Among 12 crystals with the Heusler structure, a crystal with a Grüneisen parameter of 2.515, within 0.030, was sought. The Grüneisen parameter was calculated for one candidate at a time with PET-OMAD-S in UPET. Earlier calculations give the following values of the Debye temperature for the candidates.

| candidate | elastic Debye temperature (K) |
|---|---|
| NbAlRu2 | 501 |
| ScInPd2 | 266 |
| LuNi2Sn | 267 |
| TiNbMo2 | 270 |
| YInPd2 | 232 |
| YInAu2 | 178 |
| TiInCu2 | 315 |
| YCu2Sn | 264 |
| LuInPd2 | 211 |
| Al2CoCu | 446 |
| HfAlPd2 | 200 |
| LiAlAu2 | 236 |

For crystals with the Heusler structure, earlier results indicate that the Grüneisen parameter tends to be smaller when the Debye temperature is higher. This was used to select the next candidate.

1. The calculation for HfAlPd2, taken first, yields 2.557.
2. The value lies above the target. YInPd2, whose Debye temperature is higher at 232 K, was calculated next and gives 2.504.

The result matches the target of 2.515 within the tolerance, so this is the crystal sought.